## Finding the pressure that gives TiAl (P4/mmm) a desired maximum zone-centre phonon frequency without LO shift

We ask at which pressure the maximum zone-centre phonon frequency without LO shift of TiAl (P4/mmm) reaches 373.98 cm⁻¹, within 4.00 cm⁻¹, and answer this with r2SCAN calculations in the unnamed code. Runs are available at 0, 5, 10, 15 and 20 GPa and at no other settings.

Our first calculation was done at 0 GPa. It yields 309.87 cm⁻¹. Because the first run was already at a limit of the range and came out too low, the remaining choices all fall on one side. 5 GPa was next in line and produced 334.74 cm⁻¹. Following a straight line through the two most recent runs, we expect the target around 12.9 GPa. At 15 GPa, the nearest available setting, we obtain 373.89 cm⁻¹. The result falls within the tolerance, so this setting is the one we keep.